Sought: the biaxial strain in the (100) plane at which Si4Ge (Cm) has a mean nearest-neighbour distance of 2.383 Å, within 0.001 Å. Calculations with PET-OMat-S in UPET. Runs are possible only at -1, -0.5, 0, +0.5 and +1 %.

At 0 %: 2.375 Å.

+1 % comes next, because the value is too low and stretching a crystal usually moves its atoms apart. It yields 2.383 Å. That matches 2.383 Å within tolerance, and the search stops here, after two runs.